Target: a mean nearest-neighbour distance of 2.6081 Å (tolerance 0.0003 Å) for GaSb (zinc blende), adjusted through the thickness of a film with (110) faces. Method: LDA, the unnamed code. The computed settings are restricted to 4.3, 8.6, 12.8 and 17.1 Å.

At 12.8 Å, the first calculation yields 2.6089 Å. Too high. With only one run, the direction is unknown, so 8.6 Å was tried next. The result is 2.6081 Å. This is within the tolerance, and the search ends after two runs.